### Screening of crystals of space group P6_3 for a given band gap on the k-point mesh

This report covers a search among 8 crystals of space group P6_3 for a band gap on the k-point mesh of 0.32 eV within 0.04 eV. Each candidate is calculated separately with PBE in VASP 6.6.1. Zero stands for any gap under 0.1 eV. Starting point: formation energy per candidate, from earlier calculations.

| candidate | formation energy (eV/atom) |
|---|---|
| Er3CrFeS7 | -1.662 |
| Sm3AlNiS7 | -1.860 |
| Nd3GaCoSe7 | -1.584 |
| Sm3CrBeS7 | -1.888 |
| Nd3MnGaS7 | -1.843 |
| Nd3GaNiSe7 | -1.601 |
| Tb3CoGeSe7 | -1.480 |
| Nd3AlNiS7 | -1.860 |

For crystals of space group P6_3, earlier results link a higher formation energy to a mostly smaller band gap on the k-point mesh. The next candidate is chosen on that basis.

Nd3MnGaS7 is calculated first and gives 1.13 eV. This is too high, so a crystal with a higher formation energy is next: Nd3GaCoSe7, with -1.584 eV/atom. It gives 0.00 eV. By a linear estimate the target corresponds to a formation energy of about -1.657 eV/atom. The nearest remaining candidate, Er3CrFeS7 (-1.662 eV/atom), gives 0.31 eV. This crystal meets the target, and no further candidates need to be checked.